## Candidates for a given density among crystals of two elements

It is to be found which of 9 crystals of two elements reaches a density of 6.22 g/cm³ to within 0.40 g/cm³. For this, vdW-DF3-opt1 calculations in Quantum ESPRESSO 7.5 are run on one candidate at a time.

Known values of the mean atomic mass are available for every candidate, as listed here.

```
candidate,mean atomic mass (u)
ZnSe (wurtzite),72.18
Al7Cu (Fm-3m),31.55
AlN (rock salt),20.49
TiTa (P-6m2),114.41
Ta3In (P4/mmm),164.42
BaC2 (C2/m),53.78
NiGe2 (fluorite),67.98
Ta2V (I4/mmm),137.61
Pd2Si (antifluorite),80.31
```

Among crystals of two elements, a higher mean atomic mass has mostly been found together with a higher density in earlier results. The choice of the next candidate is guided by this.

A first calculation was made for Al7Cu, giving 3.39 g/cm³. To bring the result up, a candidate with a higher mean atomic mass is needed. The next calculation is for NiGe2, with a mean atomic mass of 67.98 u, and gives 7.49 g/cm³. From a straight line through the last two points, the target is expected at a mean atomic mass of about 56.70 u. The run was made for BaC2, whose mean atomic mass of 53.78 u is closest, giving 3.95 g/cm³. The search has been concluded without a match. On the basis of the results obtained so far and the rule used to guide the search, the wanted crystal is expected to have a mean atomic mass between 53.78 u and 67.98 u, but none of the untried candidates falls in that range. The closest result, 7.49 g/cm³, was obtained for NiGe2.